Here the task is to find which biaxial strain in the (0001) plane gives In2S3 (P-3m1) a density of 4.988 g/cm³, within 0.010 g/cm³, and PET-OMat-S+D3(BJ) calculations in UPET do the work. Keep in mind, though, that runs are possible at -2, -1, 0, +1 and +2 % and nowhere in between.

We start at 0 %, which gives 4.855 g/cm³. What we have so far is too low. Physics helps here: stretching a crystal usually lowers its density. Following that, the next setting is -2 %, and it gives 4.989 g/cm³. That is within the tolerance of the target, so the search stops here. Exactly 4.988 g/cm³ would come at about -1.99 %, interpolating between the runs.